The aim was to find the pressure that brings the change in volume per atom of Ru (hcp) to -1.1 %, within 0.1 %. I calculated it with GFN1-xTB in tblite. My runs can be set up at 2.5, 5, 7.5 and 10 GPa and nowhere else.

At 5 GPa, the first run gives -2.2 %. This is below the target. To learn which way to go, I made a second run at 7.5 GPa and obtained -3.1 %. Taking the last two runs and joining them by a straight line gives about 1.9 GPa for the target. Running 2.5 GPa, the closest available, gives -1.1 %. With this result the search is finished, after three runs in total.

For reference, I give every run in the table below, in the order of calculation.

| pressure (GPa) | change in volume (%) |
|---|---|
| 5 | -2.2 |
| 7.5 | -3.1 |
| 2.5 | -1.1 |